We seek a crystal among 10 crystals that contain antimony with a shear modulus of 34.3 GPa, within 0.9 GPa. The shear modulus is computed for one candidate at a time. The calculations use MACE-MPA-0 in MACE. The table gives the formation energy for each candidate. These values come from earlier calculations.

```
candidate     structure  formation energy (eV/atom)
B8Sb4AsP3         I-4m2                      0.1469
LiSn2SbO6            R3                     −1.6853
InB4Sb4As           R3m                      0.3182
Ga2In3Sb5           R3m                     −0.1223
La2AgIrSb2          R3m                     −0.7743
Al4InSbAs4         Imm2                     −0.3497
NiAg11Sn3Sb          Pm                      0.0100
In6Sb5As             Cm                     −0.1317
Al2In2SbP3           Pm                     −0.2605
Ga3In3Sb2As4         Pm                     −0.2015
```

We limit the rule to crystals that contain antimony. For these, earlier results show that a higher formation energy mostly means a lower shear modulus. The next candidate is chosen accordingly. First candidate: InB4Sb4As, with a shear modulus of 14.6 GPa. This is too low. So a crystal with a lower formation energy comes next. That is La2AgIrSb2, with a formation energy of −0.7743 eV/atom. It gives 23.8 GPa. The result lies below the target. So we move to a lower formation energy. LiSn2SbO6, with −1.6853 eV/atom, gives 40.6 GPa. The search is complete, with no crystal found. The bounds on the formation energy are −1.6853 eV/atom and −0.7743 eV/atom. They come from the results so far together with the guiding rule. Every untried candidate lies outside them. The closest result belongs to LiSn2SbO6, at 40.6 GPa.